Locating a prescribed minimum direct gap within crystals that contain bismuth

The aim is to find, among 11 crystals that contain bismuth, one with a minimum direct gap of 0.25 eV, within 0.06 eV. Candidates are calculated one after the other with rev-vdW-DF2 in VASP 6.6.1.

Previous calculations provide the following volume per atom for the candidates.

| candidate | structure | volume per atom (Å³) |
|---|---|---|
| LiBiNF | P3m1 | 16.4 |
| BiSBr | Pnma | 27.3 |
| Bi2TeSe2 | R-3m | 30.8 |
| BiCl | C2/m | 31.3 |
| Mg3Bi2S2Cl8 | C2/m | 24.5 |
| Bi2Te3 | R-3m | 34.8 |
| Sr2TaBiO6 | Pmm2 | 16.8 |
| CuBiNF | P3m1 | 17.0 |
| AgBiNF | P3m1 | 18.7 |
| ScGeBi3S7 | P3m1 | 24.1 |
| Ge2BiSb3Te8 | Pm | 31.6 |

The choice of the next candidate follows a trend from earlier results for crystals that contain bismuth: where the volume per atom is larger, the minimum direct gap is mostly smaller.

1. The calculation for BiSBr comes first and yields 1.90 eV.
2. This is too high, so the next candidate has a larger volume per atom: Bi2Te3, with 34.8 Å³. It gives 0.26 eV.

With this result inside the tolerance, the crystal is identified and the search is complete after two runs.